I looked for a crystal among 8 crystals that contain selenium with a band gap of 0.73 eV, within 0.02 eV, calculating the band gap for one candidate at a time with SOGGA in VASP. Prior to these calculations, the crystal structures were relaxed with r2SCAN+D3(BJ). For all candidates, the mean atomic mass is known beforehand. The values are listed below.

| candidate | structure | mean atomic mass (u) |
|---|---|---|
| Ga7InSe8 | Cm | 77.17 |
| Cu2Bi2SeSO2 | P4mm | 86.01 |
| GaSe | R3m | 74.35 |
| InSe | P-6m2 | 96.90 |
| GaIn7Se8 | Cm | 94.08 |
| GaSe | P-6m2 | 74.35 |
| GaInSe2 | Cm | 85.62 |
| TiPtSe4 | P2/m | 93.14 |

For crystals that contain selenium, earlier calculations show that the band gap mostly falls as the mean atomic mass rises: a higher mean atomic mass usually comes with a smaller band gap. This guided my choice.

For the first candidate, GaSe (R3m), the calculation gives 0.87 eV. To bring the result down, I turned to Ga7InSe8, which has a higher mean atomic mass of 77.17 u. Its result is 0.73 eV. Ga7InSe8 meets the target with 0.73 eV, after two runs.